PtSi2 (Pnnm): vary share of Pt replaced by Pd until the lattice parameter b is 6.0211 Å (tolerance 0.0070 Å). Calculated with HSE06 using the unnamed plane-wave code. Runs are available only at 0, 25, 50, 75 and 100 %.

First run at 25 % gives 6.0007 Å.

Below target, direction unknown from one point. Second run at 75 % gives 5.9406 Å.

Estimate by straight line: 8 %. Next run at 0 %: 6.0245 Å.

This is within the tolerance around the target of 6.0211 Å, so the search ends here after three runs.